The runs below search 11 crystals that contain tin for one whose refractive index is 1.982, allowing 0.030 either way. Each run covers one candidate and uses PBE in VASP. For each candidate, the minimum direct gap is already known from previous calculations. These values are listed below.

```
candidate                  minimum direct gap (eV)
TiSnO4 (Cmmm)                                1.609
SiSnN2O (Cc)                                 2.286
Na2Sn2O3 (R-3m)                              1.546
Sr2TiSnO6 (Fm-3m)                            3.051
CaSnB2O6 (R-3)                               4.019
HfSnO4 (F-43m)                               3.674
BaSnP2O8 (C2/m)                              3.771
CaSnO3 (cubic perovskite)                    2.329
ZrSnPb2O6 (P4mm)                             2.517
MgZnSiSnO6 (R3)                              2.701
SiGeSn2O8 (Imm2)                             1.380
```

Within crystals that contain tin, previous results show an opposite trend between the two properties: as the minimum direct gap increases, the refractive index mostly decreases. The next candidate is chosen with this in mind.

The search starts with BaSnP2O8, whose refractive index turns out to be 1.712. To bring the result up, the search picks a crystal with a smaller minimum direct gap: MgZnSiSnO6 (2.701 eV). It gives 1.984. This is the crystal that was looked for, found after two runs.